Calculations with LDA, performed in GPAW, are used to determine the biaxial strain in the (0001) plane at which CaCd2P2 (P-3m1) attains a density of 5.116 g/cm³, within 0.010 g/cm³. The admissible settings for a run are limited to -1.2, 0, +1.2 and +2.4 %.

A first calculation at 0 % gives a value of 5.200 g/cm³. At this stage the result was too high. It is known that stretching a crystal usually lowers its density. Accordingly, the search moved to +2.4 %, where the calculated value was 5.044 g/cm³. A linear estimate from the last two runs places the target near +1.3 %. The closest available setting is +1.2 %, which gives 5.121 g/cm³. As this is within the tolerance of the target value, no further runs were made. The search required three runs.